At what biaxial strain in the (0001) plane does the band gap of AlGa3O6 (R3) reach 3.532 eV, within 0.030 eV? Calculations with LDA in CP2K answer this question. The available runs are limited to -1, 0, +1 and +2 %.

Starting at 0 %, we obtain 3.395 eV.

The first result is too low. A second run at +2 % is needed to see the trend, and it gives 3.031 eV.

A straight line through the last two runs reaches the target at about -0.8 %. The nearest available setting is -1 %, and it gives 3.546 eV.

With this result the target is met within the tolerance. In total the search took three runs.